# GaAs (zinc blende): adjusting the strain along [110] under uniaxial stress to set the mean nearest-neighbour distance

The question is at which strain along [110] under uniaxial stress the mean nearest-neighbour distance of GaAs (zinc blende) reaches 2.442 Å, within 0.001 Å. I answered it with r2SCAN calculations in VASP 6.6.1. Only -1.5, -1, -0.5 and 0 % are available as settings for the runs.

Starting at 0 %, the result is 2.453 Å. So far the value is too high. The next setting follows from the fact that stretching a crystal usually moves its atoms apart, which points to -1 %. Its result is 2.445 Å. Linearly, the last two runs point to about -1.37 %. The nearest setting is -1.5 %, and the calculation there gives 2.441 Å. That is within the tolerance, so the search stops here.